This section describes a search among 13 single layers for one whose ionisation energy equals 5.712 eV, within 0.100 eV. Each candidate is calculated individually with HSE06@PBE in GPAW 26.7.0. The crystal structures used in these calculations had previously been relaxed with r2SCAN.

Values of the band gap from earlier calculations are available for each candidate and are shown in the table below.

| candidate | band gap (eV) |
|---|---|
| HgGeBr6 | 2.488 |
| InI3 | 2.710 |
| NbS2I2 | 2.372 |
| Pt3Se2S4 | 2.333 |
| GaN | 3.543 |
| SiAs | 2.383 |
| SbAsO4 | 5.134 |
| InBr3 | 4.154 |
| Sb2Te3 | 1.083 |
| InTe | 2.066 |
| KI | 4.957 |
| BiClO | 3.741 |
| CdF2 | 5.878 |

Previous calculations on single layers show a tendency for the ionisation energy to be higher when the band gap is larger. This tendency informs the choice of the next candidate.

Sb2Te3 is taken as the first candidate. The calculated ionisation energy is 5.053 eV. Since the result falls short of the target, the next candidate should have a larger band gap. InTe, at 2.066 eV, is selected and yields 5.761 eV. This is the crystal that was sought, and the search concludes here.